## Reaching a target band gap in HfSiSn2O8 (Cmmm) by adjusting the biaxial strain in the (001) plane

This section asks what biaxial strain in the (001) plane brings the band gap of HfSiSn2O8 (Cmmm) to 4.26 eV. A tolerance of 0.03 eV applies, and the calculations use HSE06@PBE in GPAW. The crystal structures were relaxed beforehand with PBEsol. The accessible settings are limited to -1.5, 0, +1.5 and +3 %.

At 0 %, the first calculation gives 4.07 eV. Since the value is too low and one run gives no trend, a further run follows at +3 %. It gives 3.71 eV. Drawing a straight line through the two latest points places the target near -1.6 %. The run is made at -1.5 %, the nearest available setting, and gives 4.27 eV. With this value the target is reached within the tolerance. The search is complete.